This section identifies which of 12 crystals with the fcc structure has an elastic constant C11 of 61.3 GPa, within 10.0 GPa. The elastic constant C11 is calculated for one candidate at a time with PBEsol in GPAW. The table below lists the mean nearest-neighbour distance of each candidate, taken from earlier calculations.

```
candidate  mean nearest-neighbour distance (Å)
Sn                                       3.343
Sr                                       4.190
K                                        4.637
Pd                                       2.741
Y                                        3.517
Au                                       2.899
Li                                       3.065
Cs                                       5.371
Ir                                       2.707
Ba                                       4.367
Sc                                       3.218
Ag                                       2.866
```

In earlier work on crystals with the fcc structure, crystals with a larger mean nearest-neighbour distance were mostly found to have a lower elastic constant C11. The search uses this tendency to select candidates.

1. The search begins with Cs, whose elastic constant C11 comes out as 2.4 GPa.
2. Since the result is too low, K is chosen next for its smaller mean nearest-neighbour distance (4.637 Å). Its calculation yields 4.3 GPa.
3. The value lies below the target. The search therefore moves to Ba, with a smaller mean nearest-neighbour distance of 4.367 Å, and obtains 10.3 GPa.
4. A result below the target calls for a crystal with a smaller mean nearest-neighbour distance. The next candidate, Sr (4.190 Å), gives 16.1 GPa.
5. A linear estimate from the last two results puts the target near a mean nearest-neighbour distance of 2.811 Å. The nearest remaining candidate is Ag, at 2.866 Å, which yields 145.6 GPa.
6. By a linear estimate, the target corresponds to a mean nearest-neighbour distance of about 3.728 Å. Y, whose mean nearest-neighbour distance of 3.517 Å is nearest among the remaining candidates, yields 62.2 GPa.

This crystal thus meets the target of 61.3 GPa within the tolerance and ends the search after six runs.